## Matching a band gap within crystals of space group P4_2/nmc

Among 11 crystals of space group P4_2/nmc, one with a band gap of 2.43 eV (tolerance 0.20 eV) is wanted. Candidates are calculated singly with r2SCAN in GPAW 26.7.0.

The mean atomic mass of each candidate is already known:

| candidate | mean atomic mass (u) |
|---|---|
| ZrO2 | 41 |
| Mg3As2 | 45 |
| Cd3As2 | 97 |
| Sn2OF2 | 58 |
| SnO2 | 50 |
| Zn3Sb2 | 88 |
| HfO2 | 70 |
| TiO2 | 27 |
| Zn3As2 | 69 |
| ZrSe2 | 83 |
| Zn3P2 | 52 |

For crystals of space group P4_2/nmc, earlier results link a higher mean atomic mass to a smaller band gap in most cases. This trend guides which candidate is tried next.

First, Zn3As2 is calculated, giving a band gap of 0.23 eV. The result is below the target. We move to a lower mean atomic mass and try ZrO2 (41 u), which gives 4.64 eV. The result is above the target. We move to a higher mean atomic mass and try Sn2OF2 (58 u), which gives 2.51 eV. This crystal meets the target of 2.43 eV within tolerance, so the search stops.